### Finding the shear strain between [001] and [010] at which Si5GeN8 (Cc) reaches a target band gap

To find the shear strain between [001] and [010] that brings the band gap of Si5GeN8 (Cc) to 4.03 eV (tolerance 0.01 eV), we ran a series of PBEsol calculations in VASP. Within this study, runs can be made at 0, +2.25, +4.5 and +6.75 % and at no other setting.

A first calculation at 0 % results in 4.07 eV.

+4.5 % was tried next, because the first run, made at the end of the range of settings, gave a value that was too high and left candidates on one side only. It gave 4.03 eV. This meets the target: at +4.5 %, the value is 4.03 eV, after two runs in total.